Search over biaxial strain in the (010) plane for a chosen density in Ge6TeSe5 (C2/m)

Question: at which biaxial strain in the (010) plane does the density of Ge6TeSe5 (C2/m) reach 5.738 g/cm³, within 0.010 g/cm³? Answered by calculations with MACE-MPA-0 in MACE. Only the following settings are open for runs: -3, -2, -1 and 0 %.

At 0 % the first run gives 5.568 g/cm³. The value is too low. Stretching a crystal usually lowers its density, so the search moves to -2 %, which gives 5.733 g/cm³. The target was 5.738 g/cm³, and this result is within tolerance. Done.